Search among crystals that contain gallium for a target band gap

Among 9 crystals that contain gallium, the one with a band gap of 1.123 eV, within 0.100 eV, is sought. The band gap is calculated with r2SCAN in VASP for one candidate at a time. Relaxed structures from PBEsol served as input for the calculations reported here. Known values of the mean atomic mass for the candidates are collected in the table below.

```
candidate,structure,mean atomic mass (u)
LiGaSe2,Ima2,59
GaCu2Ag,F-43m,76
AlGa2BN4,P3m1,29
Al2GaIn2N5,R3m,42
Ga3SbAsN,P3m1,70
Al7GaP8,R3m,32
ZnAlGaO4,R3m,32
GaGeN2,P6_3/mmc,43
Al2Ga6As7P,P3m1,64
```

Earlier results for crystals that contain gallium show that those with a higher mean atomic mass mostly have a smaller band gap. This is used to guide the choice of candidates.

As the first candidate, GaGeN2 is calculated, and its band gap comes out as 0.000 eV. This result is below the target, so a crystal with a lower mean atomic mass is taken next: AlGa2BN4, whose mean atomic mass is 29 u. It gives 3.483 eV. A linear estimate from the last two results places the target near a mean atomic mass of 38 u. The closest remaining candidate is Al2GaIn2N5, at 42 u, which yields 1.136 eV. The target is thereby met within the tolerance, and this crystal is taken as the one looked for.